### Sr2HfTiO6 (Amm2) and biaxial strain in the (100) plane: a step-by-step search for a wanted minimum direct gap

Our question is at what biaxial strain in the (100) plane the minimum direct gap of Sr2HfTiO6 (Amm2) reaches 4.8 eV, allowing a tolerance of 0.1 eV. To answer it, we run calculations with PBE0 in the unnamed plane-wave code. The geometry of each crystal was taken from a previous relaxation, which used PBE as its method. Only -3, -1.5, 0, +1.5 and +3 % are available as settings for the runs, and any answer must be chosen from among them.

Our first calculation, at 0 %, yields 5.6 eV. That lies above the target, and one run alone cannot tell us the direction. A second run at +3 % gives 6.0 eV. The direction of the last step was wrong, so we switch to the other side with a run at -1.5 %. This yields 5.3 eV. A linear estimate from the last two runs points to roughly -4.7 %. The nearest setting we can use is -3 %, which gives 4.9 eV. This is close enough to 4.8 eV to count as a match, so no further runs are needed. In total we made four runs.